Searching crystals of three elements for a target elastic constant C44

The search covers 11 crystals of three elements. The goal is an elastic constant C44 of 125.0 GPa, within 4.0 GPa. Each candidate is calculated in turn with PET-OMAD-S in UPET. Earlier calculations provide the formation energy of every candidate. The table shows them.

```
candidate,formation energy (eV/atom)
HgSiN2 (R3m),0.0617
BeGeBi2 (P3m1),0.2835
ScAlBi2 (R-3m),-0.1699
Ta2Nb3P5 (R-3m),-0.6256
LiHfGa (P-6m2),-0.2211
Hf3Si3N8 (R-3m),-1.2097
Ca2MgS3 (P-3m1),-1.9634
TaMoN (R3m),-0.6721
Sc4AlN5 (R-3m),-1.9176
Hf5CN4 (I4/m),-1.7979
AlIn2N3 (P3m1),-0.4117
```

In crystals of three elements, formation energy and elastic constant C44 mostly move in opposite directions, according to earlier results. So a higher formation energy points to a lower elastic constant C44. This guides the choice.

First comes LiHfGa, with an elastic constant C44 of 48.7 GPa. The value is too low. So the next pick is Hf5CN4, whose formation energy is lower, at -1.7979 eV/atom. It gives 133.1 GPa. The result lies above the target. Next is Hf3Si3N8, with a higher formation energy of -1.2097 eV/atom. It gives 127.7 GPa. This crystal meets the target of 125.0 GPa. The search stops here.